## Finding the isotropic strain that gives ZnS (wurtzite) a target width of the top valence band

I searched for the isotropic strain that gives ZnS (wurtzite) a width of the top valence band of 2.35 eV, accepting a deviation of 0.02 eV. All runs used PBE with the unnamed plane-wave code. It should be said that the calculations are restricted to -3, -2.4, -1.8, -1.2, -0.6 and 0 %.

At 0 %, the calculation gives 2.03 eV.

With the first run at the end of the available range giving a value that is too low, all remaining settings lie on one side of it. Of these, −1.2 % is tried next and gives 2.15 eV.

Drawing a straight line through the two most recent points puts the target near −3.20 %, so the next run is at −3 %, the closest setting available, and it yields 2.34 eV.

The result is within the tolerance, which ends the search after three runs.